### Locating a crystal with a specified minimum direct gap among crystals of space group R3m that contain sulfur

Which of the 15 crystals of space group R3m that contain sulfur has a minimum direct gap of 1.2 eV, to within 0.1 eV? The minimum direct gap is calculated for one candidate at a time with r2SCAN in VASP. These calculations start from structures that had already been relaxed with PBE.

For all candidates, the mean atomic mass is available in advance:

\begin{tabular}{lr}
\hline
candidate & mean atomic mass (u) \\
\hline
MgS & 28 \\
Mg2SeS & 40 \\
CdPbS2 & 96 \\
SnPbTeS & 121 \\
Sn2Pb3SeS4 & 107 \\
MgZn2Cd2S5 & 54 \\
Zn4CdSe4S & 72 \\
Cd3Hg2SeS4 & 95 \\
HgPbS2 & 118 \\
Ge3SnSe3S & 76 \\
ZnPbS2 & 84 \\
SnPbSeS & 109 \\
ZnS & 49 \\
Mg3Zn4Se5S2 & 57 \\
Pb7Se3S4 & 130 \\
\hline
\end{tabular}

Earlier results for crystals of space group R3m that contain sulfur show that those with a higher mean atomic mass mostly have a smaller minimum direct gap, and this guides the choice of the next candidate. The search starts with ZnS. Its minimum direct gap comes out at 2.6 eV. Too high. The next choice is Cd3Hg2SeS4, whose mean atomic mass of 95 u is higher, and it yields 0.4 eV. The last two results, joined by a straight line, indicate a mean atomic mass of around 78 u. The closest candidate still available is Ge3SnSe3S (76 u). Its result is 0.5 eV. Too low. The next choice is Mg3Zn4Se5S2, whose mean atomic mass of 57 u is lower, and it yields 2.0 eV. From the last two results, a linear estimate places the target at about 67 u in mean atomic mass. Among those left, Zn4CdSe4S is nearest, with 72 u, and returns 1.2 eV. This is the crystal the search was looking for, so it ends here.